The question here is which of 10 films with (110) faces has an ionisation energy of 6.0 eV, within 0.1 eV. The ionisation energy is calculated for one candidate at a time with vdW-DF-cx in SIESTA 5.4.2. Before these calculations, the crystal structures had been relaxed with a different method, PBE.

As a starting point, the workflow draws on earlier calculations of the band gap, listed here for every candidate.

| candidate | crystal structure | film | band gap (eV) |
|---|---|---|---|
| SiGeO4(110) | C222_1 | 10.2 Å | 3.9 |
| BP(110) | – | 10 Å, P at the surface | 0.5 |
| B3AsP2(110) | – | 10 Å, As at the surface | 0.6 |
| Li2Te(110) | antifluorite | 11.5 Å | 3.0 |
| Y2Si2O7(110) | C2/m | 5.4 Å | 3.8 |
| B3P2N(110) | – | 10 Å, N at the surface | 0.7 |
| AgPS3(110) | C2/m | 17.0 Å | 1.5 |
| Na2HgO2(110) | I4/mmm | 4.9 Å | 2.0 |
| HfGeTe4(110) | Cmc2_1 | 11.5 Å | 0.5 |
| Al2O3(110) | C2/m | 11.4 Å | 3.2 |

The choice is guided by earlier results for films with (110) faces, where the ionisation energy is mostly higher when the band gap is larger.

1. The first candidate is B3P2N(110), whose ionisation energy comes out as 5.0 eV.
2. This is too low, so the next candidate should have a larger band gap. The choice is Na2HgO2(110), whose band gap is 2.0 eV, and it gives 4.5 eV.
3. Here the rule of thumb fails: Na2HgO2(110) moves the result away from the target, showing that the band gap alone does not determine it. The workflow continues with another candidate. Since the result lies below the target, a crystal with a larger band gap is taken next: Y2Si2O7(110), at 3.8 eV, which gives 6.0 eV.

This crystal satisfies the target within the tolerance, which ends the search after three runs.